Finding a crystal with a set effective hole mass among crystals that contain germanium

Runs with LDA in GPAW with local orbitals are used to find a crystal with an effective hole mass of 0.42 mₑ, within 0.01 mₑ. There are 13 crystals that contain germanium to choose from, and they are calculated one at a time. The structures used here come from an earlier relaxation with rev-vdW-DF2. The following table gives the band gap of each candidate. The values come from earlier calculations.

| candidate | band gap (eV) |
|---|---|
| InGe2SbSe5 (P3m1) | 0.5 |
| GePbPBr (Pmn2_1) | 0.4 |
| Ge4TeSe3 (Cmc2_1) | 0.5 |
| GeS (Pnma) | 1.0 |
| Ge8Se7S (Pm) | 0.7 |
| GeBi4Te7 (P-3m1) | 0.4 |
| Ge2SeS (Pmc2_1) | 0.9 |
| Ge3SnSe4 (Pm) | 0.5 |
| Ge2Sn2TeS3 (Pm) | 0.4 |
| Ge4TeSe3 (Pm) | 0.5 |
| Ge5Sn3Se5S3 (Pm) | 0.6 |
| Sc2Ge2S5 (P-3m1) | 0.9 |
| GeS (Cmcm) | 0.4 |

The choice of candidates is guided by earlier results. For crystals that contain germanium, those with a larger band gap mostly have a larger effective hole mass. The first run is for Ge5Sn3Se5S3. It gives 0.36 mₑ. This is below the target. The next crystal is Ge8Se7S, whose band gap of 0.7 eV is larger. It gives 0.40 mₑ. The result is too low. So the search turns to a larger band gap. The choice is Ge2SeS, at 0.9 eV. Its result is 0.42 mₑ. The result matches the target of 0.42 mₑ within the tolerance. The search ends with this crystal.